# The biaxial strain in the (001) plane at which Sr2TiMnO6 (P4/mmm) reaches a target density

To find the biaxial strain in the (001) plane giving Sr2TiMnO6 (P4/mmm) a density of 5.21 g/cm³ (tolerance 0.01 g/cm³), a series of PBE calculations was carried out in VASP 6.6.1. Calculations are available only at -1.6, -0.8, 0, +0.8 and +1.6 %.

Starting at -0.8 %, the result is 5.33 g/cm³. At this stage the result is too high. It is known that stretching a crystal usually lowers its density, so the search moved to 0 %, which gave 5.27 g/cm³.

On a linear estimate from the two latest runs, the target lies near +0.80 %. The nearest setting is +0.8 %, giving 5.22 g/cm³. As this is within the tolerance around the target, the search ends.

The table below gives every run, in chronological order.

| strain (%) | density (g/cm³) |
|---|---|
| -0.8 | 5.33 |
| 0 | 5.27 |
| 0.8 | 5.22 |